Tuning the mean nearest-neighbour distance of LiNbBi2O6 (Pm) by biaxial strain in the (010) plane

Which biaxial strain in the (010) plane brings the mean nearest-neighbour distance of LiNbBi2O6 (Pm) to 2.0273 Å, within 0.0005 Å? PBEsol calculations in VASP 6.6.1 are made at several settings to find out. The available settings are limited to 0, +1, +2 and +3 %.

The run at 0 % comes first and gives 2.0173 Å. So far the value was too low. The next setting, +1 %, lies on the side indicated by the fact that stretching a crystal usually moves its atoms apart. Its result was 2.0200 Å. By a straight line through the two latest values, the target lies at about +3.7 %. At +3 %, the nearest setting, the result is 2.0272 Å. This meets the target of 2.0273 Å within the tolerance, and the search stops after three runs.